Searching crystals that contain bismuth for a target maximum atomic spin moment

Among 12 crystals that contain bismuth, one with a maximum atomic spin moment of 2.85 μB, within 0.10 μB, is sought. Candidates are calculated one at a time with PBEsol in the unnamed code. Each candidate's volume per atom is known from earlier calculations and appears in the following table.

```
candidate        structure  volume per atom (Å³)
VRuBi2O6            P4/mmm                11.769
ErBi2ClO4           P4/mmm                16.220
LaCrBiO             P4/nmm                20.791
In2Co3Ag3Bi2          Pmm2                19.021
La2TiBiO6               R3                15.690
CrBiO3                 R3c                11.565
KCrBiO3               Imm2                14.664
Sr2Mn2ZnBi3           I4mm                27.425
DyPtBi        half-Heusler                24.651
PrBi2IO4            P4/mmm                18.515
LaFe2BiO6              R32                11.124
CrMoBi4                 P2                25.288
```

Earlier results for crystals that contain bismuth show that those with a larger volume per atom mostly have a larger maximum atomic spin moment, and this guides the choice.

The first calculation, for DyPtBi, gives 4.77 μB. The result is too high. Next is ErBi2ClO4, whose volume per atom is smaller at 16.220 Å³, and it gives 2.85 μB. The answer is ErBi2ClO4, with 2.85 μB, after two runs.